Which pressure brings the lattice parameter a of In2TeSe (P4/mmm) to 3.639 Å, give or take 0.005 Å? The answer comes from rev-vdW-DF2 calculations in VASP 6.6.1. The data set covers 0, 1.5, 3 and 6 GPa and no intermediate settings.

First, at 0 GPa: 3.672 Å.

So far the result is too high, and pressure usually shortens the lattice parameters. This points to 1.5 GPa as the next setting. It gives 3.639 Å. With the target of 3.639 Å met within the tolerance, the search ends.